Calculations with PBE in GPAW are made, candidate by candidate, to find which of 9 films with (010) faces reaches an ionisation energy of 5.7 eV within 0.1 eV.

Listed below is the mean nearest-neighbour distance of every candidate, as known from earlier calculations.

```
candidate	crystal structure	film	mean nearest-neighbour distance (Å)
CoNiF4(010)	Cmmm	6.7 Å	1.998
AlGa2As3(010)	Imm2	6.1 Å	2.482
AlGa2SbAs2(010)	Cm	8.4 Å	2.509
AlAgSeS(010)	Cc	12.5 Å	2.377
Ge2BiSbTe5(010)	Cm	6.2 Å	2.794
ZrTiS4(010)	P2_1/m	3.7 Å	2.324
ScInS3(010)	Cm	7.6 Å	2.461
BaAg2SnSe4(010)	I222	3.9 Å	2.621
InCuSeS(010)	Cc	8.1 Å	2.364
```

A trend is known from earlier results for films with (010) faces: a larger mean nearest-neighbour distance mostly goes with a lower ionisation energy. It is applied here to guide the choice.

For AlGa2SbAs2(010), the first candidate, an ionisation energy of 4.9 eV is obtained.

With the result too low, ZrTiS4(010) is calculated next, as its mean nearest-neighbour distance of 2.324 Å is smaller. The value obtained is 6.3 eV.

A straight line through the last two results puts the target at a mean nearest-neighbour distance of about 2.403 Å. Of the remaining candidates, AlAgSeS(010) comes nearest (2.377 Å) and gives 5.8 eV.

This is the crystal that was looked for. The search is concluded after three runs.